### Selecting a crystal from crystals that contain tellurium by its formation energy

The question is which of 12 crystals that contain tellurium has a formation energy within 0.0300 eV/atom of -0.1676 eV/atom. Calculations with LDA in VASP are made for one candidate after another. For each candidate, the volume per atom is available from earlier calculations. The table that follows gives these values.

| candidate | structure | volume per atom (Å³) |
|---|---|---|
| ZrTeO | P2_13 | 17.8 |
| Mg3Zn5Te2Se6 | P1 | 24.5 |
| Zn3Te2Se | I-4m2 | 25.2 |
| WTeSe | R3m | 22.0 |
| WMoTe2Se2 | P3m1 | 21.8 |
| Sn4Pb4Te3SeS4 | I4/mmm | 27.4 |
| Mg3SiTe | Pmmm | 25.8 |
| Mg5Zn3Te2Se6 | P1 | 25.5 |
| Zn3CdTe2S2 | P3m1 | 24.0 |
| VMoTe2S2 | P-6m2 | 19.3 |
| Zn2TeSe | P3m1 | 24.4 |
| HgTe | zinc blende | 33.6 |

For crystals that contain tellurium, earlier results link volume per atom and formation energy. Those with a larger volume per atom mostly have a higher formation energy. This relation guides the choice. The first calculation is for WMoTe2Se2. It yields a formation energy of -0.4021 eV/atom. Since the result is too low, Zn3CdTe2S2 is chosen next for its larger volume per atom of 24.0 Å³. It yields -0.4936 eV/atom. The rule of thumb fails for Zn3CdTe2S2, whose result moved away from the target. The volume per atom does not determine everything. Being below the target, this calls for a candidate with a larger volume per atom. Mg3SiTe, at 25.8 Å³, gives -0.1682 eV/atom. This value is within the tolerance. The search thus ends after three runs with this crystal.